Find the biaxial strain in its plane for which the minimum direct gap of WMoS4 (single layer) is 1.882 eV, to within 0.006 eV. The minimum direct gap comes from LDA calculations in VASP. The available settings are -0.5, 0, +0.5 and +1 %. There are no runs at any other setting.

We start at 0 %. That gives 1.862 eV. −0.5 % next, since the result is too low and a single run shows no direction. It gives 1.882 eV. At −0.5 % the result is 1.882 eV, within the tolerance. Done after two runs.